This section asks one question. What thickness of a hydrogen-capped film with (110) faces gives SiGe (zinc blende) a band gap of 2.18 eV, within 0.06 eV? Runs with HSE06@PBE in GPAW settle it. All structures were first relaxed with PBEsol. The calculations here used those structures. Only the settings 3.9, 5.9, 7.8 and 9.8 Å are available for runs.

The search begins at 3.9 Å, with a result of 2.86 eV. The search started from an extreme setting. That run gave a value that was too high. All remaining settings therefore lie on one side. The next choice was 5.9 Å, which gave 2.16 eV. This is close enough to the target of 2.18 eV. The search stops here.